This section searches for the biaxial strain in the (001) plane that brings the effective hole mass of Si2As3PO14 (P1) to 2.407 mₑ, within 0.002 mₑ. All runs use RPBE in GPAW. For the geometry, we rely on a prior relaxation with PBEsol. We can only run the calculations at -2, -1, 0, +1 and +2 %.

We start at 0 % and obtain 2.439 mₑ.

The value lies above the target. Since a single run does not tell us the direction, we try +2 % next and obtain 2.407 mₑ. The search stops here, with two runs in total, because this value matches 2.407 mₑ closely enough.